The aim is to find the share of F replaced by Cl at which the density of AlF3 (ReO3 type) reaches 2.92 g/cm³ within 0.02 g/cm³. Each run uses PBEsol in VASP 6.6.1. Only the settings 0, 16.7, 50, 83.3 and 100 % are available for calculation.

Run 1 is at 0 % and gives 2.97 g/cm³. At the starting setting, which lies at one end of the range, the value came out too high. All remaining candidates lie on one side of this setting. Of these, 50 % was run next. Its result is 2.61 g/cm³. The target lies between the results at 0 % and 50 %. The next run is at 16.7 %, between the two, and gives 2.85 g/cm³. No available setting meets the target of 2.92 g/cm³ within the tolerance. The target falls between the results for 0 % and 16.7 %, which are adjacent settings. Of these two, 0 % comes closest, with 2.97 g/cm³. Linear interpolation places the target at about 7 %.

The table below lists all runs described above in the order in which they were made.

| share replaced (%) | density (g/cm³) |
|---|---|
| 0 | 2.97 |
| 50 | 2.61 |
| 16.7 | 2.85 |